Target: a mean nearest-neighbour distance of 1.85 Å ± 0.01 Å for Si3Ge3N8 (R-3m). Setting varied: share of Ge replaced by Zr. Method: LDA, run in SIESTA 5.4.2. Only the settings 0, 33.3, 66.7 and 100 % are available for runs.

Starting at 66.7 %, the result is 1.87 Å.

The result exceeds the target. A second run, at 100 %, shows the direction and gives 1.89 Å.

The last two runs give a linear estimate of about 33 %. At 33.3 %, the nearest available setting, the result is 1.85 Å.

This lies within the tolerance of the target, so no further run is needed. Total: three runs.